Finding the pressure that sets the lattice parameter c of LiNbNCl (P-6m2)

This search determines the pressure that brings the lattice parameter c of LiNbNCl (P-6m2) to 12.5492 Å (tolerance 0.0500 Å). Each run is a PBEsol calculation in VASP. Runs are available only at 0, 3, 6, 9 and 12 GPa.

We begin at 0 GPa and obtain 13.1661 Å. The current value is too high, and pressure usually shortens the lattice parameters. This points to 6 GPa as the next setting. It gives 12.5163 Å. This is within the tolerance, and the search ends.